Screening crystals of space group R3m for a target elastic constant C12

The goal is to find, among 12 crystals of space group R3m, a crystal with an elastic constant C12 of 89.7 GPa. A deviation of 2.0 GPa is accepted. The elastic constant C12 of each candidate is computed separately with PET-MAD-S 1.6 in UPET 0.3.1. The volume per atom of each candidate is known from earlier calculations. The values are listed below.

```
candidate    volume per atom (Å³)
AlGaIn2Sb4                 32.071
Al7As6P                    22.565
BaHfBiP                    28.724
BePbAs2                    23.758
SiGe9                      22.641
Li2AlCuAs2                 17.620
GaIn6Sb2As5                29.401
CdPbTeSe                   28.731
GaInSe2                    25.384
TiNbGeC                    13.865
In2SbAs                    31.595
NaAsNCl                    16.076
```

Within crystals of space group R3m, the volumes per atom and elastic constants C12 from earlier results mostly move in opposite directions. A larger volume per atom thus points to a lower elastic constant C12. This guides which candidate is tried next.

The search begins with CdPbTeSe, which gives an elastic constant C12 of 39.0 GPa. This is too low. A crystal with a smaller volume per atom is next: Li2AlCuAs2, with 17.620 Å³. It gives 34.6 GPa. The result for Li2AlCuAs2 moved away from the target, against the rule of thumb. So volume per atom is not all that counts. Since the result lies below the target, the next candidate has a smaller volume per atom. It is TiNbGeC, at 13.865 Å³, and it gives 89.2 GPa. This matches the target of 89.7 GPa within the tolerance. It is the crystal that was sought.